**Choosing from crystals that contain copper by mean nearest-neighbour distance**

The target is a mean nearest-neighbour distance of 2.202 Å, within 0.020 Å, among 12 crystals that contain copper. Each candidate's mean nearest-neighbour distance is calculated in turn with r2SCAN in the unnamed plane-wave code.

Each candidate's mean atomic mass is known beforehand and listed here.

```
candidate	structure	mean atomic mass (u)
CdCuAgSiS4	I-4	55.02
TaCu3S4	P-43m	62.48
CuPt3	P4/mmm	162.20
SrLaCuTeO6	F-43m	51.37
MgCu2SiS4	Pmn2_1	38.47
Cu2Ge	P-62m	66.57
CdCu2SnTe4	I-4	108.58
CuIr	WC type	127.88
AlCuSe2	P6_3/mmc	62.12
LaCu2	P6/mmm	88.67
Cu2SnS3	Imm2	57.00
LiCuS	P4_2/mmc	34.18
```

In earlier results for crystals that contain copper, the mean nearest-neighbour distance was mostly larger where the mean atomic mass was higher. I took this as the guide for the search.

The first candidate is Cu2SnS3, with a mean nearest-neighbour distance of 2.318 Å.

Since the value is too high, the next choice is MgCu2SiS4, whose mean atomic mass is lower at 38.47 u. The result is 2.215 Å.

This crystal is the one being sought, so the search ends after two runs.